At which pressure does the Fermi velocity of LiCd2Ge (F-43m) hit 9.07 ×10⁵ m/s, within 0.02 ×10⁵ m/s? We find out by running PBEsol calculations in CP2K. The settings available for runs are 0, 1.5, 3 and 4.5 GPa, and only those.

First up is 3 GPa, giving 9.29 ×10⁵ m/s.

Since the result is too high and a single run gives no direction, we add a run at 0 GPa, which gives 9.06 ×10⁵ m/s. That is inside the tolerance, so the search stops here after two runs.